For LaSi (Pnma), the lattice parameter c is to reach 6.02 Å, within 0.01 Å. The pressure needed for this is found with PET-OMat-S calculations in UPET. The available runs are limited to 0, 1, 2, 3 and 4 GPa.

At 0 GPa, the first run gives 6.05 Å. The next run uses 2 GPa and gives 5.99 Å. This choice follows from the last result, which was too high, and from the fact that pressure usually shortens the lattice parameters. A straight line through the last two runs reaches the target at about 1.0 GPa. The nearest setting available is 1 GPa. It gives 6.02 Å. With 6.02 Å at 1 GPa, the target of 6.02 Å is reached.